Which of the 11 crystals of two elements has a formation energy of 0.2931 eV/atom? A result within 0.0300 eV/atom is accepted, and the formation energy is obtained for each candidate separately from PBE calculations in ABINIT. The mean nearest-neighbour distance of each candidate is known from earlier calculations and is listed in the table below.

| candidate | mean nearest-neighbour distance (Å) |
|---|---|
| AlP (P6_3/mmc) | 2.359 |
| K2Pb7 (P-3m1) | 3.427 |
| Ta3Ni (Cu3Au type) | 2.864 |
| NbMo2 (Fmmm) | 2.730 |
| MgB2 (P6/mmm) | 2.018 |
| WP2 (P6_3/mmc) | 2.264 |
| AlSb (rock salt) | 2.878 |
| WMo (R-3m) | 2.726 |
| YNb (Cm) | 2.905 |
| AlSb (Immm) | 2.859 |
| Al2S3 (R-3c) | 2.393 |

Among crystals of two elements, a larger mean nearest-neighbour distance has mostly been found to go with a higher formation energy. The choice of candidates is guided accordingly.

1. The search is begun with AlP, for which −0.3573 eV/atom is obtained.
2. Since the result falls short of the target, the next candidate should have a larger mean nearest-neighbour distance. YNb is chosen (2.905 Å), and 0.2954 eV/atom is obtained.

This crystal is therefore the one sought, and the search is ended.